## Finding the strain along [11-20] under uniaxial stress that gives WS2 (R3m) the wanted uniaxial stress

For WS2 (R3m), which strain along [11-20] under uniaxial stress gives a uniaxial stress of -4.23 GPa within 0.40 GPa? Calculations with PBE+D3(BJ) in VASP answer this. Results can be obtained only for -1.6, -0.8, +0.8 and +1.6 %.

Start at -0.8 %. Result: -1.97 GPa. The value so far is too high. Since more stretching needs more tensile stress, the next setting is -1.6 %. It gives -4.08 GPa. The target was -4.23 GPa. This result is within the tolerance, so the search stops.